Target: a band gap of 2.788 eV, within 0.200 eV, among 11 films that contain oxygen. Each candidate is calculated in turn with r2SCAN in VASP. From earlier calculations, the mean nearest-neighbour distance of each candidate is:

```
candidate	crystal structure	film	mean nearest-neighbour distance (Å)
MgCd3O4(010)	Amm2	12.9 Å	2.057
ThSeO(100)	P4/nmm	4.0 Å	2.536
HfSnO4(010)	Pnc2	7.3 Å	1.993
InAuO2(10-10)	R-3m	4.8 Å	2.024
GeSnO4(010)	Cmmm	6.6 Å	1.919
MgO(11-20)	wurtzite	6.6 Å	1.916
GaSiO3(11-20)	P-31m	7.0 Å	1.748
CsClO4(001)	F-43m	16.2 Å	1.757
Bi2SeO2(101)	I4/mmm	3.7 Å	2.275
SbO2(001)	C2/c	11.7 Å	1.998
SiO2(110)	I-42d	8.8 Å	1.583
```

Guided by earlier results for films that contain oxygen, where a larger mean nearest-neighbour distance mostly came with a smaller band gap, the search picks candidates accordingly.

1. Starting with CsClO4(001) gives a band gap of 6.265 eV.
2. With the result too high, the search moves to Bi2SeO2(101), whose mean nearest-neighbour distance is 2.275 Å, a larger value. It yields 1.929 eV.
3. With the result too low, the search moves to MgCd3O4(010), whose mean nearest-neighbour distance is 2.057 Å, a smaller value. It yields 0.809 eV.
4. MgCd3O4(010) goes against the rule of thumb, showing that mean nearest-neighbour distance does not fully determine the result. Further candidates follow. Next, MgO(11-20), picked for its smaller mean nearest-neighbour distance of 1.916 Å because the last value was too low. It returns 3.702 eV.
5. The next choice follows a straight line through the last two results, which reaches the target at a mean nearest-neighbour distance near 1.961 Å. Nearest remaining is HfSnO4(010) (1.993 Å), with 2.891 eV.

The crystal meets the requirement, so no further candidates are checked. Total: five runs.